Finding the strain along [0001] under uniaxial stress that gives B2PN (P3m1) a wanted band gap

The task: find the strain along [0001] under uniaxial stress at which B2PN (P3m1) has a band gap of 0.62 eV, to within 0.01 eV. Each run is an r2SCAN calculation in VASP. Only the settings 0, +1, +2 and +3 % are available for runs.

We start at 0 % and get 0.67 eV.

The first result, taken at an end of the range, was too high. That leaves settings on one side only, so we go on with +1 %, which yields 0.62 eV.

This is within the tolerance, so the search stops here.